## Target band gap for MoTe2 (single layer): a search over share of Te replaced by Se

Using GLLB-SC in GPAW 26.7.0, I look for the share of Te replaced by Se at which MoTe2 (single layer) reaches a band gap of 1.70 eV, within 0.02 eV. I used structures that had already been relaxed with PBE. I can run calculations only at the following settings: 0, 33.3, 66.7, 83.3 and 100 %.

My first run is at 83.3 %. It gives 1.91 eV. Too high so far. I probe 66.7 % to see which way the value moves, and obtain 1.81 eV.

Drawing a straight line through the last two results puts the target near 48 %. At 33.3 %, the nearest setting, I obtain 1.69 eV. The value is close enough to 1.70 eV, so I end the search after three runs.